Goal: a density of 9.333 g/cm³ for Cu2AuSn3 (Cm), within 0.010 g/cm³, by adjusting the biaxial strain in the (001) plane. Calculations: r2SCAN, the unnamed code. I have -1.5, -0.75, 0, +0.75 and +1.5 % to choose from when setting up runs, and nothing in between.

I started at 0 %, which gives 9.363 g/cm³.

The result so far is too high. Since stretching a crystal usually lowers its density, I moved to +0.75 %, which gives 9.295 g/cm³. The search ends without a match. The target of 9.333 g/cm³ lies between the results for 0 % and +0.75 %, which are neighbouring settings, but neither is within the tolerance. The closest is 0 %, with 9.363 g/cm³. A straight line between the two results reaches the target at about +0.33 %.